Finding a crystal with a given mean nearest-neighbour distance among crystals that contain lithium

The question is which of 14 crystals that contain lithium has a mean nearest-neighbour distance of 1.9908 Å, within 0.0300 Å. The mean nearest-neighbour distance is calculated for one candidate at a time, with LDA in VASP. Before the search, the mean atomic mass is known for all candidates. Here are the values.

```
candidate	structure	mean atomic mass (u)
LiPdSn2	Heusler	88
Li2MoSnO6	R-3	32
NaLiNb2O6	R3	31
Li2LuCl5	I4/m	46
LiTaO2	P6_3/mmc	55
Li2NbVO6	R-3	25
Li6ZnCl8	Fm-3m	26
LiICl2	R-3m	51
LiCoNiGe	F-43m	49
Li3N	P6_3/mmc	9
LiAgCl2	I4_1/amd	46
LiGa2Rh	Heusler	62
LiAu3	I4/mmm	149
LiZnAs	half-Heusler	49
```

Among crystals that contain lithium, a higher mean atomic mass mostly goes with a larger mean nearest-neighbour distance. Earlier results show this. We use it to choose the next candidate.

The first candidate is Li6ZnCl8. Its mean nearest-neighbour distance comes out at 2.4545 Å.

The result is too high. The search moves to a lower mean atomic mass. The next candidate is Li3N, at 9 u. It yields 2.0073 Å.

This crystal meets the target within the tolerance. No further candidates are needed.